The question was at which biaxial strain in the (110) plane the strain normal to the plane of Cd2SO (P4/mmm) reaches 0.9 %, to within 0.1 %. I've tried to answer it with r2SCAN calculations in the unnamed plane-wave code. We can run at -1, -0.5, +0.5 and +1 %, but not at anything in between or beyond those.

To begin with I did a run at +1 % and got −0.9 %. So far the value had come out too low. As a crystal that is stretched in a plane usually gets thinner across it, the sensible next step was +0.5 %, and that run gave −0.4 %. Fitting a straight line to the last two runs points to about −0.80 %. The run at −1 %, as close to that as the settings allow, gave 0.9 %. That falls within the tolerance, so no further runs were needed.

All the runs are set out below in chronological order.

| strain (%) | normal strain (%) |
|---|---|
| 1 | −0.9 |
| 0.5 | −0.4 |
| −1 | 0.9 |